We seek the share of K replaced by Ag at which K (fcc) attains a bulk modulus of 46.9 GPa, within 6.0 GPa, using PBEsol calculations in VASP 6.6.1. Calculations are, however, available only at 0, 25, 50, 75 and 100 %, so the answer must be drawn from these settings alone.

The first run, at 100 %, gives 118.3 GPa. At the extreme setting tried first, the value came out too high. This leaves only the settings on one side of it, and of these 75 % is the next to be tried, yielding 44.5 GPa.

This falls within the tolerance, and the search concludes after two runs. The runs, interpolated, suggest that 46.9 GPa itself corresponds to approximately 75.8 %.